**Which share of Si replaced by C gives Si (diamond) the wanted transverse speed of sound**

The aim is to find the share of Si replaced by C at which Si (diamond) has a transverse speed of sound of 12.030 km/s, to within 0.400 km/s. Calculations use PBEsol in GPAW. Calculations can be done at 0, 62.5, 75 and 100 % only, which sets the resolution of the answer.

A first run at 62.5 % yields 8.153 km/s. This is too low, and one run does not show which way to go. A second run at 0 % gives 5.141 km/s. Since the last step moved away from the target, we try 100 % on the other side. The result is 12.180 km/s. That meets the target of 12.030 km/s within the tolerance. The search ends after three runs. Exactly 12.030 km/s would occur at about 98.6 %, interpolated between the runs.